The target is a net spin moment per atom of 0.887 μB for FeCoNi2 (R3m), with an accepted deviation of 0.030 μB. The required share of Fe replaced by Ru is found from a series of PBEsol calculations in VASP 6.6.1. No setting other than 0, 33.3, 66.7 and 100 % can be used in a run.

The first run is made at 33.3 % and gives 0.986 μB. This value is above the target. Since the direction of the required change cannot be inferred from a single run, a second run is made at 0 %, which gives 1.314 μB. To reverse the last change, which led away from the target, the next run is placed at 100 %. The result is 0.531 μB. The last two runs are joined by a straight line, which meets the target at roughly 55 %. A run at 66.7 %, the nearest available setting, yields 0.817 μB. The target of 0.887 μB is bracketed by the results for 33.3 % and 66.7 %, two adjacent settings, and no further setting can be tried. Since neither result is within the tolerance, the search is ended without a match. The closest result, 0.817 μB, belongs to 66.7 %. Interpolating linearly gives about 53 % for the target.